Which of 10 films that contain gallium has an electron affinity of 3.97 eV, within 0.08 eV? We calculate electron affinity for one candidate at a time, at the PBEsol level with Quantum ESPRESSO.

The table below lists the band gap of each candidate, known from earlier calculations.

| candidate | crystal structure | film | band gap (eV) |
|---|---|---|---|
| ScAl2Ga3N6(10-10) | P31m | 9.7 Å | 2.3 |
| Ga2InP3(100) | I-4m2 | 5.9 Å | 0.2 |
| ScGaN2(11-20) | R-3m | 6.2 Å | 1.1 |
| Li3AlGa2O6(010) | C2/m | 8.6 Å | 2.7 |
| ZnGaTlO4(11-20) | R3m | 5.1 Å | 0.7 |
| Al2GaN3(11-20) | P-3m1 | 8.7 Å | 0.6 |
| Ga3AsP2(100) | Imm2 | 5.8 Å | 0.3 |
| GaAlP2(100) | Pmn2_1 | 7.7 Å | 1.8 |
| La3Ga3S2O7(100) | – | 8 Å, S at the surface | 1.8 |
| AlGa3O6(0001) | – | 9 Å, Al at the surface | 3.1 |

Guided by earlier results for films that contain gallium, in which a larger band gap mostly accompanies a smaller electron affinity, the search picks candidates accordingly. The first candidate, Ga2InP3(100), gives an electron affinity of 4.96 eV. A larger band gap is needed, and GaAlP2(100) (1.8 eV) is calculated next, returning 3.92 eV. With this, the crystal sought is found after two runs.